We want a crystal with a formation energy of -0.7181 eV/atom, give or take 0.1000 eV/atom, from a set of 11 crystals that contain niobium. Each candidate gets its own WC calculation in Quantum ESPRESSO. The mean atomic mass of every candidate is already known and listed below.

| candidate | mean atomic mass (u) |
|---|---|
| TaNb3C4 (Pm-3m) | 63.5 |
| ZrNb2 (cubic Laves) | 92.3 |
| NbGa3 (I4/mmm) | 75.5 |
| NbN (wurtzite) | 53.5 |
| NbGe3 (I4/mmm) | 77.7 |
| Cs2TaNbO6 (Fm-3m) | 63.6 |
| Rb2TaNbO6 (Fm-3m) | 54.1 |
| HfNbMo2C2 (P3m1) | 81.2 |
| Na2TaNbO6 (Fm-3m) | 41.6 |
| TaNbC2 (P4/mmm) | 74.5 |
| TaNbMo2C2 (P3m1) | 81.6 |

We can use a trend seen before in crystals that contain niobium: a higher mean atomic mass mostly comes with a higher formation energy. It points to the next candidate. The first candidate is NbN. Its formation energy comes out at -0.9044 eV/atom. The value falls short, so we pick TaNb3C4, with a higher mean atomic mass of 63.5 u. Its result is -0.6413 eV/atom. This crystal meets the target, and we stop.